This record follows a search for the biaxial strain in the (001) plane that brings the band gap of BaSnC2S2N2Cl2 (Pm) to 2.50 eV, within 0.01 eV. All runs used PBE in CP2K 2026.2. The atomic positions and cell shapes were taken from a prior relaxation with PBEsol. Calculations are available only at the following settings: -1.6, -0.8, 0, +0.8 and +1.6 %.

At 0 %, the first run gives 2.53 eV.

Too high. Since one point says nothing about the direction, we make a second run at -1.6 %, which gives 2.48 eV.

A straight line through the last two runs reaches the target at about -0.96 %. The nearest setting available is -0.8 %, which gives 2.50 eV.

This meets the target within the tolerance. In total the search took three runs.